Search among 11 crystals that contain bismuth for a formation energy of −2.11 eV/atom within 0.10 eV/atom, calculating one candidate at a time with PBEsol in the unnamed code. Mean atomic mass is known for all candidates and listed here:

\begin{tabular}{lrr}
\hline
candidate & structure & mean atomic mass (u) \\
\hline
YBiSeO2 & Cmcm & 81.77 \\
Sr2ScBiO6 & R-3 & 52.52 \\
InBiS3 & R3c & 84.00 \\
GaInBiSb & R3m & 128.82 \\
Ti3Nb3Bi2 & R32 & 105.03 \\
AlBiSbAs & R3m & 108.16 \\
LiTiSnBiO6 & R3 & 47.85 \\
SrBiAsO6 & P312 & 51.95 \\
Ge2BiSbSe5 & Cm & 96.76 \\
ScAl2BiO6 & R3 & 40.39 \\
Ga4CdBi4S & R3m & 125.93 \\
\hline
\end{tabular}

The choice is guided by earlier results for crystals that contain bismuth: where the mean atomic mass is higher, the formation energy is mostly higher.

First candidate: Sr2ScBiO6, formation energy −2.52 eV/atom. The result is too low, so YBiSeO2 follows, its mean atomic mass higher at 81.77 u. Result −2.07 eV/atom. This is the crystal sought, found after two runs.